Search among crystals that contain antimony for a target longitudinal speed of sound

Calculations with PBEsol in VASP were run on 11 crystals that contain antimony, one at a time, to find one whose longitudinal speed of sound reached 5.01 km/s within 0.08 km/s.

For each candidate the volume per atom had been calculated before. The table gives these values.

| candidate | structure | volume per atom (Å³) |
|---|---|---|
| TaRuSb | half-Heusler | 19.130 |
| AlIn2SbAs2 | Cm | 28.258 |
| NbFeSb | half-Heusler | 17.018 |
| Ba2Mg4Sb3As | Cm | 30.320 |
| Sr4Sb2O | I4/mmm | 29.805 |
| B4SbAs3 | P-43m | 14.672 |
| Al2InSbAs2 | I-4m2 | 26.688 |
| K2Mg2SbAs | Imma | 29.025 |
| Ga3Sb2P | Imm2 | 25.412 |
| BaLiSb | P-6m2 | 30.824 |
| Rh2Sb | antifluorite | 17.666 |

Among crystals that contain antimony, a larger volume per atom had mostly gone with a lower longitudinal speed of sound in earlier results. The search was steered by this.

Run 1 was on B4SbAs3. The longitudinal speed of sound came to 7.12 km/s. Since the value was too high, the next candidate needed a larger volume per atom. AlIn2SbAs2, at 28.258 Å³, was run and gave 4.19 km/s. From a straight line through the last two points, the target lay at a volume per atom of about 24.456 Å³. Ga3Sb2P, at 25.412 Å³, was the closest match left, and it gave 4.56 km/s. The last result was below the target. Next was Rh2Sb, chosen for its smaller volume per atom of 17.666 Å³, and it gave 5.02 km/s. The value fell within the tolerance, so the search ended with this crystal.